Finding the biaxial strain in the (001) plane at which LiF (rock salt) reaches a target strain normal to the plane

To locate the biaxial strain in the (001) plane at which LiF (rock salt) attains a strain normal to the plane of 1.191 % within 0.100 %, we performed PET-MAD-S 1.6 calculations in UPET 0.3.1 at several settings. The setup permits computations at -1.6, -0.8, +0.8 and +1.6 %, and no further settings are included in the series.

We begin at +1.6 %, where the calculation yields -1.076 %. As the current result is too low and a crystal that is stretched in a plane usually gets thinner across it, the search continues on the side this indicates, with -0.8 %. That run gives 0.567 %.

Fitting a straight line to the last two results suggests a setting of about -1.71 %. The run at -1.6 %, which is closest to this estimate, gives 1.165 %. The result therefore agrees with the target of 1.191 % within the tolerance, and no further runs are needed.